# A crystal with the wanted formation energy among crystals that contain gallium

To find which of 11 crystals that contain gallium reaches a formation energy of 0.645 eV/atom (within 0.020 eV/atom), I calculated candidates one after the other using PBEsol in GPAW 26.7.0.

From calculations done before, the mean nearest-neighbour distance of each candidate is as follows:

```
candidate     structure  mean nearest-neighbour distance (Å)
Mg4GaRe           F-43m                                2.806
Al3Ga2InAs6          Pm                                2.471
MnGa             P4/mmm                                2.610
AlGaBiAs     I2_12_12_1                                2.541
Ga3Fe          P4_2/mnm                                2.357
GaAgSeS      I2_12_12_1                                2.390
GaInSeS              Pm                                2.484
Al2Ga2Bi3As        Fmm2                                2.584
Sc2AlGaN4        P4/mmm                                2.136
GaIn3Sb4           Amm2                                2.734
Sr2Al5Ga3            P2                                2.744
```

The guide here was a trend from earlier results for crystals that contain gallium, in which a larger mean nearest-neighbour distance mostly comes with a higher formation energy.

The first candidate was AlGaBiAs, and its formation energy came out as −0.127 eV/atom. Since the result was too low, I moved to a crystal with a larger mean nearest-neighbour distance, Mg4GaRe (2.806 Å), and got 0.655 eV/atom. This one fits, and the search ended after two runs.